We have 10 crystals that contain thallium and want the one whose maximum atomic spin moment is 1.7 μB, give or take 0.1 μB. Each candidate is calculated separately with PBE in the unnamed plane-wave code. From earlier calculations we already know the volume per atom of each candidate:

```
candidate    structure  volume per atom (Å³)
Tl2FePb2O6      I4/mmm                  15.3
ErTlTeSe           R3m                  32.1
GaTlFe2Co4        R-3m                  12.8
GaTlCo4Re2        R-3m                  13.7
Mn2GaTlCo4        R-3m                  12.8
Al2TlCuO4        P-6m2                  11.8
Nd3Tl       Cu3Au type                  31.1
GdTlTeSe           R3m                  33.0
DyTlTeSe           R3m                  32.4
Cs2TlMoF6        Fm-3m                  21.9
```

What helps in picking candidates is that, for crystals that contain thallium, earlier results mostly pair a larger volume per atom with a larger maximum atomic spin moment.

1. The calculation for ErTlTeSe, the first candidate, gives 2.6 μB.
2. To bring the value down, the next candidate needs a smaller volume per atom. That is Nd3Tl, with 31.1 Å³, which gives 3.7 μB.
3. So Nd3Tl didn't follow the trend. Its result is further off, and the volume per atom is evidently not all that counts. We are above the target, so I chose Cs2TlMoF6, which has a smaller volume per atom (21.9 Å³). The calculation gives 1.7 μB.

So this crystal is the one, found after three runs.